We look among 10 films with (100) faces for one whose ionisation energy is 4.969 eV, to within 0.070 eV. Each candidate is calculated separately with PBE in CP2K 2026.2. The geometries come from an earlier relaxation with LDA, not from the method used for the values.

Here is the band gap of each candidate, known from earlier calculations:

```
candidate	crystal structure	film	band gap (eV)
Si3Ge2C(100)	I-4m2	3.6 Å	0.20
ScIn3Te4(100)	I-42m	4.1 Å	0.68
ScInN2(100)	C2/m	6.8 Å	1.46
Zr2TeSO2(100)	P2_1	5.8 Å	0.99
LaLuO3(100)	Pnma	11.8 Å	3.14
SrTiO3(100)	I4/mcm	5.4 Å	3.28
ZrHfO4(100)	Pmmn	7.1 Å	3.51
HfO2(100)	P4_2/nmc	3.5 Å	4.06
CaMoS2Cl(100)	I-4m2	7.6 Å	0.25
Cs2TiIBrCl4(100)	I4mm	3.7 Å	1.60
```

In earlier results for films with (100) faces, band gap and ionisation energy mostly rise together: a larger band gap, a higher ionisation energy. That tells us where to look.

The first crystal calculated is Cs2TiIBrCl4(100). Result: 6.162 eV. Above target. Next is Si3Ge2C(100), with a smaller band gap of 0.20 eV. Result: 4.447 eV. A straight line through the last two results puts the target at a band gap of about 0.63 eV. Of the candidates left, ScIn3Te4(100) comes nearest, at 0.68 eV, and gives 4.974 eV. That fits, so the search stops with this crystal after three runs.